Finding the biaxial strain in the (0001) plane that gives SiGe2Sn (R3m) a chosen volume per atom

The volume per atom of SiGe2Sn (R3m) is to be brought to 25.42 Å³, within 0.10 Å³, by a suitable choice of biaxial strain in the (0001) plane. The calculations use PBEsol in GPAW 26.7.0. The choice is limited to -3, -1.5, 0, +1.5 and +3 %, since these are the only settings at which runs can be made.

At 0 %, the first run yields 24.83 Å³. Here the value is too low, and stretching a crystal usually gives it more volume. This points to +1.5 % as the next setting, which yields 25.41 Å³. This meets the target of 25.42 Å³ within the tolerance, and no further runs are needed.